Finding the biaxial strain in the (100) plane at which K2Zn6O7 (P4_2/mnm) reaches a target mean nearest-neighbour distance

At which biaxial strain in the (100) plane the mean nearest-neighbour distance of K2Zn6O7 (P4_2/mnm) comes to 2.029 Å, within 0.001 Å, is settled here by calculations with PBEsol in VASP. Within this work, runs are possible at -1.5, -0.75, 0, +0.75 and +1.5 % and at no other settings.

With 0 % as the first setting, the result is 2.035 Å.

It is known that stretching a crystal usually moves its atoms apart. With the present value too high, the next run therefore uses -1.5 %, which yields 2.029 Å.

The tolerance is satisfied at this point, which concludes the search.